How the strain along [110] under uniaxial stress changes the minimum direct gap of SrZrO3 (I4/mcm)

We want the minimum direct gap of SrZrO3 (I4/mcm) to equal 3.701 eV, within 0.002 eV. The setting we vary is the strain along [110] under uniaxial stress. Each run is a PBE calculation in CP2K. Only the following settings can be chosen for a run: -3, -2, -1 and 0 %.

We begin at −3 %. The first run gives 3.579 eV. A result that is too low at the outermost setting leaves only one direction open. The subsequent run therefore used −2 %, for which the value was 3.641 eV. Let us use a straight line through the last two results. It suggests about −1.0 %. The closest setting we can run is −1 %. The result there is 3.695 eV. The result got closer to the target. It still has not reached it. We go on to 0 % and get 3.701 eV. This result is within the tolerance. No more runs are needed.

For reference, the following table collects all the runs in the order we made them.

| strain (%) | minimum direct gap (eV) |
|---|---|
| −3 | 3.579 |
| −2 | 3.641 |
| −1 | 3.695 |
| 0 | 3.701 |